## Control of the density of NaIO4 (I4_1/a) by the biaxial strain in the (001) plane

Using PET-OMAD-S in UPET, we determine the biaxial strain in the (001) plane at which NaIO4 (I4_1/a) attains a density of 4.05 g/cm³, to within 0.01 g/cm³. We compute this quantity only at -1, -0.5, 0, +0.5 and +1 %.

A first calculation at 0 % gives 4.10 g/cm³. So far the value is too high. The known trend that stretching a crystal usually lowers its density points toward +0.5 %, and the run there produces 4.08 g/cm³. Drawing a straight line through the two latest results places the target at about +1.25 %. At the nearest setting, +1 %, we find 4.05 g/cm³. This run satisfies the tolerance and completes the search.